Which of 11 crystals that contain tantalum has a formation energy of -0.997 eV/atom, to within 0.090 eV/atom? To answer this, the formation energy is calculated candidate by candidate with r2SCAN+rVV10, using the unnamed plane-wave code.

For every candidate the mean atomic mass is known in advance, and it is given in the table below.

<table>
<tr><th>candidate</th><th>structure</th><th>mean atomic mass (u)</th></tr>
<tr><td>Ta8Nb2Ge5</td><td>C2/m</td><td>133.10</td></tr>
<tr><td>Ta2WTe2Se2S2</td><td>P3m1</td><td>113.67</td></tr>
<tr><td>Ba2TaFeO6</td><td>Fm-3m</td><td>60.74</td></tr>
<tr><td>TaSn2BiO6</td><td>Amm2</td><td>72.33</td></tr>
<tr><td>TaNbW2Se4S4</td><td>P-6m2</td><td>90.47</td></tr>
<tr><td>ZrTa6C7</td><td>Immm</td><td>90.07</td></tr>
<tr><td>TaVO5</td><td>Cmmm</td><td>44.56</td></tr>
<tr><td>SrTaO3</td><td>cubic perovskite</td><td>63.31</td></tr>
<tr><td>TaPb2BiO6</td><td>P4/mmm</td><td>90.03</td></tr>
<tr><td>Ba2TaAsO6</td><td>Fm-3m</td><td>62.65</td></tr>
<tr><td>TaGaO4</td><td>P2/c</td><td>52.44</td></tr>
</table>

For crystals that contain tantalum, earlier results indicate that a higher mean atomic mass mostly comes with a higher formation energy, so the next candidate is picked accordingly.

We begin with Ta2WTe2Se2S2, and the calculation gives -0.654 eV/atom. Since the result lies above the target, we turn to a crystal with a lower mean atomic mass, namely TaNbW2Se4S4 at 90.47 u. It gives -0.954 eV/atom. That agrees with the target of -0.997 eV/atom closely enough, so this is the crystal in question, and the search stops.